We want the density of InN (wurtzite) to come to 5.483 g/cm³, give or take 0.200 g/cm³, by changing the share of In replaced by Al. Each run is a calculation with PBEsol in Quantum ESPRESSO 7.5. Only the following settings are available for runs: 0, 25, 50, 87.5 and 100 %.

At 25 %, the starting point, the result is 6.301 g/cm³.

The value is above the target. With only one run we do not yet know the direction, so we try 87.5 % and obtain 3.915 g/cm³.

From a straight line through the last two points we estimate 46 %. The closest setting available is 50 %, giving 5.523 g/cm³.

Since this is within the tolerance, the search is finished after three runs.